## Search for a target density among crystals of three elements

Among 11 crystals of three elements, a crystal with a density of 7.39 g/cm³, within 0.30 g/cm³, is sought. Candidates are calculated one after another with LDA, using the unnamed code. The mean atomic mass is already known for each candidate and is listed in the following table.

```
candidate	structure	mean atomic mass (u)
Co3Si4Ge	R3	45.2
Hf2CN	P4/mmm	95.7
TaAgO3	R-3c	67.4
SiGe2C	R3m	46.3
CoNiPt4	P4/mmm	149.7
Hf3Ni2Si3	Cmcm	92.1
HfSeS	P3m1	96.5
CoNiCu2	P4mm	61.2
Zn5CdSe6	P3m1	76.1
CaCo2O4	Cmcm	31.7
GaAlSb2	R3m	85.1
```

Earlier results show a trend for crystals of three elements: those with a higher mean atomic mass mostly have a higher density. Candidates are chosen with this in mind.

Beginning with GaAlSb2, the calculation yields a density of 5.03 g/cm³. The result lies below the target. Moving to a higher mean atomic mass, the next candidate is HfSeS (96.5 u), which gives 7.28 g/cm³. This crystal is therefore the one sought, and the search ends here.